Calculations with r2SCAN in VASP 6.6.1 are made one candidate at a time, to find which of 10 crystals of three elements has a minimum direct gap of 2.81 eV, within 0.20 eV. The structures themselves come from an earlier relaxation with PBEsol.

Each candidate comes with a known mean atomic mass, shown in the following table.

```
candidate,structure,mean atomic mass (u)
NaRhO2,R-3m,39.47
TiSi2O6,C2,22.23
YAuS2,P3m1,87.50
Pb3SeS2,P31m,127.45
Y6NiI10,P-1,109.48
YAuTe2,P3m1,135.27
InTlS2,R-3m,95.83
GeSiC2,R3m,31.18
ScNbO4,Pmn2_1,33.64
ZrSiO4,I4_1/amd,30.55
```

Earlier results for crystals of three elements show that those with a higher mean atomic mass mostly have a smaller minimum direct gap, which helps guide the choice.

1. The first candidate is GeSiC2, and its minimum direct gap comes out as 3.09 eV.
2. Since the value is above the target, NaRhO2 follows, its mean atomic mass of 39.47 u being higher. It returns 1.86 eV.
3. A linear estimate aims at a mean atomic mass of about 33.07 u, and ScNbO4, at 33.64 u, is the nearest candidate remaining. It gives 2.91 eV.

This crystal fits, and the search ends here.